Na2TaNbO6 (R3): finding the right biaxial strain in the (0001) plane for a target band gap

We want the band gap of Na2TaNbO6 (R3) at 4.211 eV, within 0.010 eV, and need the biaxial strain in the (0001) plane that gets us there. Method: PBE, program: the unnamed code. The available settings are limited to -1.5, -0.75, 0, +0.75 and +1.5 %, and the answer must be sought among these.

The first run, at 0 %, gives 4.277 eV. Too high so far. To see which direction helps, a second run at −0.75 %: 4.301 eV. Drawing a straight line through the last two points puts the target near +2.06 %. So next is +1.5 %: 4.187 eV. The linear estimate says about +1.03 %. We ran the nearest available setting, +0.75 %, and got 4.238 eV. No setting hits the target. +0.75 % and +1.5 % are neighbours and their results bracket 4.211 eV, yet both miss the tolerance. Best of the two is +1.5 % with 4.187 eV. Interpolating linearly, the target would be reached at about +1.15 %.